We look for a crystal among 13 crystals of space group I4/mmm that contain oxygen with a density of 8.2 g/cm³, to within 0.2 g/cm³. Each candidate is calculated separately, using SevenNet-0 in SevenNet.

Each candidate's mean atomic mass is known in advance. The values are:

| candidate | mean atomic mass (u) |
|---|---|
| Ce2BiO2 | 104 |
| Ce2AsO2 | 77 |
| Hf2TiN2O | 75 |
| SrCaCr2O4 | 37 |
| Ca2Eu2As2O | 79 |
| Mg6CdO7 | 26 |
| Hf2TiP2O | 80 |
| Sc2SeO2 | 40 |
| Sr4P2O | 61 |
| BaO2 | 56 |
| Sr2IrO4 | 62 |
| Ce2SbO2 | 87 |
| La2CuO4 | 58 |

The search is guided by a trend seen in earlier results for crystals of space group I4/mmm that contain oxygen. Those with a higher mean atomic mass mostly also have a higher density.

1. The first candidate is Ca2Eu2As2O, and its density comes out as 5.4 g/cm³.
2. Since the value is too low, we pick Ce2BiO2, whose mean atomic mass is higher at 104 u. The calculation gives 8.1 g/cm³.

This is the crystal the search was looking for.